Minimum direct gap among crystals of space group Cm

The search looked for a minimum direct gap of 1.3 eV, within 0.1 eV, among 9 crystals of space group Cm. Each candidate was calculated in turn in CP2K 2026.2 at the PBE+D4 level. Before these calculations, all structures had been relaxed with PBE.

The candidates are listed below with their known mean atomic mass.

| candidate | mean atomic mass (u) |
|---|---|
| Al6SbAsP4 | 40.21 |
| Al4Ga4As3P5 | 47.90 |
| Cs2Na2Sb2O5 | 57.76 |
| ZnCdHg2S4 | 88.40 |
| Ga3InO6 | 42.00 |
| AlGa2InO6 | 37.72 |
| Al3GaIn2N6 | 38.70 |
| Al2Ga5InAs8 | 69.80 |
| Al2Ga5InN8 | 39.34 |

In earlier results for crystals of space group Cm, those with a higher mean atomic mass tended to have a smaller minimum direct gap. Candidates were chosen with this in mind. For the first candidate, ZnCdHg2S4, the result was 0.3 eV. The result was too low, so a crystal with a lower mean atomic mass was taken next: Al2Ga5InAs8, whose mean atomic mass is 69.80 u. It gave 0.2 eV. Al2Ga5InAs8 went against the expected trend, moving away from the target, which showed that more than the mean atomic mass mattered. To raise the value, Al4Ga4As3P5 was calculated next, its mean atomic mass being 47.90 u and thus lower. The result was 1.3 eV. This crystal matched the target of 1.3 eV, and the search was ended after three runs.